### Finding the pressure at which NiSb (NiAs type) reaches a target phonon-limited resistivity at 300 K

The question here is at which pressure the phonon-limited resistivity at 300 K of NiSb (NiAs type) reaches 8.9 μΩ cm, within 0.2 μΩ cm, and we answer it with PBEsol calculations in the unnamed plane-wave code. Keep in mind, though, that runs are possible at 0, 5, 10, 15 and 20 GPa and nowhere in between.

Our opening run at 5 GPa yields 7.7 μΩ cm. Too low, but one run alone doesn't show the direction, so we try 10 GPa next and get 6.8 μΩ cm. Drawing a straight line through the last two points puts the target near -1.7 GPa, so we go to 0 GPa, the closest available setting, and get 8.9 μΩ cm. That is close enough, and with three runs made the search is finished.

The following table lists each of these runs, from the first one to the last.

| pressure (GPa) | resistivity from phonons at 300 K (μΩ cm) |
|---|---|
| 5 | 7.7 |
| 10 | 6.8 |
| 0 | 8.9 |